Locating a crystal with a specified minimum direct gap among crystals of space group P3m1

Which of the 16 crystals of space group P3m1 has a minimum direct gap of 1.943 eV, to within 0.100 eV? The minimum direct gap is calculated for one candidate at a time with revPBE in Quantum ESPRESSO. All structures were first relaxed with PBEsol and then used unchanged in the calculations. For all candidates, the mean atomic mass is available in advance:

```
candidate   mean atomic mass (u)
ZrSiC2                        36
ZnHgS2                        83
MgHgS2                        72
GaInN2                        53
HfSiC2                        58
MgZnO2                        30
Al5GaN6                       24
BeHgS2                        68
CaMgTe2                       80
Si3SnO8                       28
Zn6TeSe5                      76
Mg2Zn2SeS3                    44
Al2GaAs2P                     51
Al2B2PN3                      19
Cd6TeSe5                     100
ZrSi3O8                       25
```

In earlier results for crystals of space group P3m1, crystals whose mean atomic mass is higher mostly have a minimum direct gap that is smaller. This trend steers the search. The calculation for MgHgS2, the first candidate, yields a minimum direct gap of 0.930 eV. Too low. The next choice is GaInN2, whose mean atomic mass of 53 u is lower, and it yields 0.404 eV. Against the rule of thumb, GaInN2 takes the value further from the target. Clearly the mean atomic mass is not all that matters, and the search goes on. As the value falls short of the target, a crystal with a lower mean atomic mass is chosen next. This is Al5GaN6, at 24 u, and the result is 3.530 eV. A straight line through the last two results puts the target at a mean atomic mass of about 39 u. Of the remaining candidates, ZrSiC2 comes closest (36 u), and it gives 0.787 eV. Drawing a straight line through the two most recent results points to a mean atomic mass near 31 u. We therefore try MgZnO2 (30 u) and obtain 1.940 eV. With this result inside the tolerance, the crystal sought has been found.